Crystals that contain silicon: looking for a chosen density of states at the Fermi level

Among 11 crystals that contain silicon, we want one whose density of states at the Fermi level comes to 0.27 states/eV per atom, within 0.01 states/eV per atom. Calculations run one candidate at a time with revPBE in SIESTA.

Below is the mean atomic mass for all candidates, known before the search starts.

```
candidate,mean atomic mass (u)
SiPb (rock salt),118
MoSi2 (P6/mmm),51
CoNiSi (P6_3/mmc),49
RuSi2 (fluorite),52
TiSi (rock salt),38
MoSi2 (I4/mmm),51
CoSi2 (fluorite),38
SiSn (rock salt),73
NiSi2 (fluorite),38
SiGe (rock salt),50
InSi (rock salt),71
```

For crystals that contain silicon, earlier calculations suggest that the mean atomic mass and the density of states at the Fermi level tend to rise together: a higher mean atomic mass mostly means a higher density of states at the Fermi level. That guides which candidate to try. The search begins with SiPb. Its density of states at the Fermi level is 0.62 states/eV per atom. The value lies above the target, and SiSn, whose mean atomic mass of 73 u is lower, is tried next. The result is 0.55 states/eV per atom. Being too high, this points towards a lower mean atomic mass. The candidate TiSi, with a mean atomic mass of 38 u, gives 0.28 states/eV per atom. So this is the one, and no further candidates need checking.